Finding a crystal with a target ionisation energy among single layers

The task is to pick, from 12 single layers, a crystal whose ionisation energy is 6.17 eV, within 0.08 eV. The ionisation energy is computed with PBE in CP2K, one candidate after another.

The band gap values below come from earlier calculations, one for each candidate.

```
candidate      band gap (eV)
CdBr2                    3.3
Bi2Sb2Te2SeS3            1.0
W3MoSe2S6                1.7
ZnSnI4                   1.6
PbF2                     3.5
CaCdBr4                  3.3
Sr3CaCd4Br16             3.2
In2Se3                   0.5
CaSnO2                   1.9
CdSnCl6                  2.7
HfPtSnSe6                0.8
Ta2PdS6                  0.0
```

Earlier results for single layers suggest that a larger band gap usually goes with a higher ionisation energy, and we use that to guide the choice.

1. First up is Ta2PdS6, and its ionisation energy is 5.72 eV.
2. Since the result is too low, I moved to a crystal with a larger band gap, namely In2Se3 (0.5 eV), which gives 6.19 eV.

This crystal matches the target within tolerance, which ends the search.